The task is to find, among 14 crystals that contain gallium, a crystal with a minimum direct gap of 0.88 eV, within 0.10 eV. Each candidate is calculated in turn with PBE in VASP 6.6.1. All calculations start from structures relaxed earlier with PBEsol. We already have the mean atomic mass for all candidates, as listed below.

| candidate | mean atomic mass (u) |
|---|---|
| Al3Ga3WO12 (R3) | 35.0 |
| ScAlGa2In2N6 (Cm) | 43.8 |
| ScGaN2 (R-3m) | 35.7 |
| Li2AlGaO4 (C2/m) | 21.8 |
| ScGaInN3 (P3m1) | 45.3 |
| GaIn2BN4 (Pm) | 45.8 |
| Al2Ga3Sb3As2 (Imm2) | 77.8 |
| GaIn2Cu3O6 (C2/m) | 48.8 |
| Sc4GaN5 (C2/m) | 32.0 |
| GaAlAs2 (R3m) | 61.6 |
| ScAl2Ga3N6 (P31m) | 32.7 |
| YAl3Ga2N6 (P3m1) | 32.8 |
| AlGaIn2O6 (R3) | 42.2 |
| Ga6AsP5 (P3m1) | 54.0 |

In earlier results for crystals that contain gallium, mean atomic mass and minimum direct gap mostly move in opposite directions: a higher mean atomic mass tends to mean a smaller minimum direct gap. For Li2AlGaO4, the first candidate, we obtain 5.07 eV. Too high. We move to GaAlAs2, whose mean atomic mass is higher at 61.6 u, and get 0.84 eV. That lies close enough to 0.88 eV, so this is the crystal the search was meant to find.